# Matching a required volume per atom among crystals of four elements

The search is for a crystal among 15 crystals of four elements whose volume per atom is 27.643 Å³, within 0.700 Å³. Candidates are calculated one at a time with SevenNet-0 in SevenNet 0.13.0.

The candidates and their known mean atomic masses are as follows.

| candidate | mean atomic mass (u) |
|---|---|
| AlBiAsP (P3m1) | 85.46 |
| SiGeSn2O8 (C2) | 38.84 |
| Fe2CoNiB2 (Cm) | 41.82 |
| GaCdCuS3 (Cc) | 56.98 |
| ScAlGa2O6 (Cm) | 30.74 |
| Al3Si5N9O (Pbcm) | 20.19 |
| Cu2ZnSnS4 (I-4) | 54.93 |
| Sr2CeWS6 (P4/mmm) | 69.16 |
| SrCaV2O6 (P4/mmm) | 32.56 |
| BaHf2PbO6 (I-42m) | 79.75 |
| GaIn2As2P (Imm2) | 80.03 |
| NiRuSiGe (P2_1/m) | 65.12 |
| Al2InB3N6 (P3m1) | 23.77 |
| HfCo2NiSi4 (Pm) | 58.42 |
| ZnAg2GeS4 (I-42m) | 60.25 |

For crystals of four elements, previous results indicate that the volume per atom is mostly larger where the mean atomic mass is higher. The search uses this to select candidates. First, HfCo2NiSi4 is calculated. Its volume per atom comes out as 13.268 Å³. This is too low, so a crystal with a higher mean atomic mass comes next: GaIn2As2P, with a mean atomic mass of 80.03 u. It gives 26.306 Å³. The value falls short of the target, so the search moves to a higher mean atomic mass, taking AlBiAsP (85.46 u). Its result is 27.735 Å³. It is thus the crystal that was looked for.